At which biaxial strain in the (001) plane does Nb (bcc) have a Fermi velocity of 5.555 ×10⁵ m/s? A deviation of up to 0.020 ×10⁵ m/s is accepted. The search uses r2SCAN calculations run in VASP. The set of accessible settings is limited to -1, 0, +1 and +2 %.

The first setting is 0 %. It yields 5.857 ×10⁵ m/s. This value is too high. One run does not show which way to go. A second run is therefore made at +2 %. It gives 5.558 ×10⁵ m/s. This matches the target of 5.555 ×10⁵ m/s closely enough. The search ends.